We searched for the biaxial strain in the (0001) plane at which GaInAs2 (R3m) had a mean nearest-neighbour distance of 2.527 Å, allowing a deviation of 0.001 Å. All runs used PBEsol in GPAW 26.7.0. We restricted ourselves to 0, +0.8, +1.6 and +2.4 %, because no calculations could be carried out at any other setting.

The first run, at +1.6 %, gave 2.520 Å.

At this point the value was too low. We knew that stretching a crystal usually moves its atoms apart, so we chose +2.4 % as the next setting, on the side that this pointed to. It gave 2.527 Å.

The value lay within the tolerance, and the search was complete after two runs.